To find the biaxial strain in the (110) plane at which GaN (rock salt) attains an in-plane stress of 4.63 GPa, within 0.90 GPa, we performed a series of HSE06 calculations with VASP. Since runs are possible only at -1.5, -0.75, +0.75 and +1.5 %, the answer is restricted to these values.

We began at -0.75 %, where the calculation yields -4.40 GPa. It is known that more stretching needs more tensile stress. As the current result was too low, this pointed to +1.5 % as the next setting, and the run there gave 8.19 GPa. Drawing a straight line through the last two points suggests that the target is reached at roughly +0.86 %. At the nearest available setting, +0.75 %, the calculation yields 4.21 GPa. This is close enough to the target of 4.63 GPa to fall within the tolerance, which ended the search.